You want to know what pressure brings the volume per atom of Ni5AuSn6 (R-3) to 16.62 Å³, give or take 0.07 Å³. I find out with PBEsol in VASP. Keep in mind that the setup allows 0, 4, 8 and 12 GPa and nothing else.

The first run, at 0 GPa, gives 17.62 Å³.

The value so far is too high. Since pressure lowers the volume per atom, I move to 4 GPa, which gives 17.09 Å³.

A straight line through the last two results points to about 7.5 GPa. I run 8 GPa, the closest setting available, and it gives 16.65 Å³.

This lies within the tolerance, so I stop the search.